## Searching among crystals of four elements for a given density of states near the Fermi level

Calculations with optB86b-vdW, carried out in VASP for one candidate after another, are used to find which of 11 crystals of four elements has a density of states near the Fermi level of 0.315 states/eV per atom within 0.008 states/eV per atom. The crystal structures had been relaxed beforehand with rVV10.

The table below lists the mean atomic mass of each candidate, which is already known.

| candidate | structure | mean atomic mass (u) |
|---|---|---|
| Hg3SnTe2Se2 | Pm | 141.7 |
| NbSi4Ge2C3 | P3m1 | 38.7 |
| ReSnSe2S2 | P-3m1 | 87.8 |
| Si4Ge2PbC3 | P3m1 | 50.1 |
| SnPbTeSe2 | R3m | 122.3 |
| SnGeSiC | R3m | 57.9 |
| NbSnSe2S2 | P-3m1 | 72.3 |
| GaB2SbN2 | Cm | 40.2 |
| TaSnSe2S2 | P-3m1 | 87.0 |
| AlInSbN | Cm | 69.4 |
| GaInSbN | R3m | 80.1 |

For crystals of four elements, earlier results link a higher mean atomic mass to a higher density of states near the Fermi level in most cases. The choice of the next candidate follows this rule.

1. Calculated first, TaSnSe2S2 has a density of states near the Fermi level of 0.401 states/eV per atom.
2. The result lies above the target. The next candidate therefore has a lower mean atomic mass, namely SnGeSiC at 57.9 u, and gives 0.389 states/eV per atom.
3. Since the value exceeds the target, the search moves to NbSi4Ge2C3, whose mean atomic mass of 38.7 u is lower. Its result is 0.317 states/eV per atom.

Since this falls within the tolerance, the search is complete and this crystal is the answer.